Here the task is to find the biaxial strain in the (001) plane that brings the in-plane stress of ZrHfO4 (Pmmn) to 5.44 GPa, with a tolerance of 1.00 GPa. The runs are done with PET-OMAD-S+D3(BJ) in UPET. Runs are possible at -2, -1, +1 and +2 %, and at no other settings.

Starting at +2 %, I find 10.75 GPa. The value so far is too high. Since more stretching needs more tensile stress, I move to +1 %, which gives 5.53 GPa. The result lies within the tolerance of the target, so I am done after two runs.